The question here is what biaxial strain in the (001) plane brings the strain normal to the plane of Al2Ru (Fddd) to 0.6 %, to within 0.1 %. Calculations with HSE06 in the unnamed code answer it. The runs are limited to the following settings: -2, -1, +1 and +2 %.

Run 1 at +1 % comes out at −0.5 %. The value so far is too low. Since a crystal that is stretched in a plane usually gets thinner across it, the next run goes to −2 %, which gives 1.0 %. Drawing a straight line through the last two results puts the target near −1.2 %. I ran the nearest setting, −1 %, and got 0.5 %. That is within the tolerance, so the search stops here.